The question is which of 10 crystals that contain aluminium has a bulk modulus of 53 GPa, within 5 GPa. The bulk modulus is calculated for one candidate at a time with PBEsol in VASP. For each candidate, the formation energy has already been calculated. The values are as follows.

<table>
<tr><th>candidate</th><th>structure</th><th>formation energy (eV/atom)</th></tr>
<tr><td>AlIn5As3P3</td><td>P3m1</td><td>-0.227</td></tr>
<tr><td>Al2SeS</td><td>Pmn2_1</td><td>-0.698</td></tr>
<tr><td>AlGa2Sb3</td><td>I-4m2</td><td>-0.115</td></tr>
<tr><td>Al2GaAs2P</td><td>Cm</td><td>-0.431</td></tr>
<tr><td>AlGa2InP4</td><td>P-4m2</td><td>-0.379</td></tr>
<tr><td>Al5As2P3</td><td>I-4m2</td><td>-0.511</td></tr>
<tr><td>Al2GaSb2N</td><td>Cm</td><td>-0.219</td></tr>
<tr><td>CaAl2</td><td>cubic Laves</td><td>-0.344</td></tr>
<tr><td>AlGaCu2O4</td><td>R-3m</td><td>-1.773</td></tr>
<tr><td>AlInO3</td><td>cubic perovskite</td><td>-1.955</td></tr>
</table>

Earlier results show a trend for crystals that contain aluminium: those with a higher formation energy mostly have a lower bulk modulus. Candidates are chosen with this in mind.

1. The first calculation concerns Al5As2P3. Its bulk modulus comes out at 81 GPa.
2. The result lies above the target. Moving to a higher formation energy, the next candidate is AlGa2Sb3 (-0.115 eV/atom), which gives 53 GPa.

The crystal thus meets the target of 53 GPa, and the search concludes.